Search over biaxial strain in the (001) plane for a target band gap in V2MoO8 (Cmm2)

The aim here is to find the biaxial strain in the (001) plane at which V2MoO8 (Cmm2) has a band gap of 1.439 eV, within 0.030 eV. The band gap was calculated with PBEsol+U in VASP. The geometries entering these calculations come from a prior relaxation with r2SCAN. Only the settings -2, -1, 0, +1 and +2 % are accessible in these calculations.

Starting at 0 %, we obtain 1.299 eV. The result is too low, but with only one point the direction of change is unknown. A second run at −1 % gives 1.443 eV. That result lies within the tolerance, so the search stops after two runs.